Which crystal should we pick? The candidates are 11 crystals that contain molybdenum. The goal is a minimum direct gap of 1.512 eV, within 0.030 eV. We compute the minimum direct gap of each candidate separately, with rev-vdW-DF2 in VASP.

The table below lists the mean nearest-neighbour distance for each candidate. These values come from earlier calculations.

```
candidate   structure  mean nearest-neighbour distance (Å)
WMoTeSe3        P-3m1                               2.5791
MoO3             Pnma                               1.7697
W3MoTe4Se4         Pm                               2.6067
WMoTe3Se           Pm                               2.6412
MoO3           P2_1/c                               1.7685
WMoSe4           Pmmn                               2.5417
W3MoSe8         P-6m2                               2.5444
WMo3Te8          Pmm2                               2.7322
W2Mo2TeSe7         Pm                               2.5559
W3MoTe2Se6         Pm                               2.5755
WMoTe4           Pmmn                               2.7327
```

Among crystals that contain molybdenum, a larger mean nearest-neighbour distance mostly goes with a smaller minimum direct gap. This guides our choice.

1. The first candidate is W3MoTe2Se6. Its minimum direct gap comes out at 1.001 eV.
2. To bring the value up, the next candidate has a smaller mean nearest-neighbour distance: WMoSe4 (2.5417 Å). The result is 1.128 eV.
3. With the result below the target, the search moved to MoO3 (Pnma), whose mean nearest-neighbour distance is smaller at 1.7697 Å, and obtained 2.632 eV.

So far, nothing fits. Our rule, applied to the results, narrows the mean nearest-neighbour distance to the range from 1.7697 Å to 2.5417 Å. We have no untried crystal in that range. The best we found was WMoSe4, at 1.128 eV.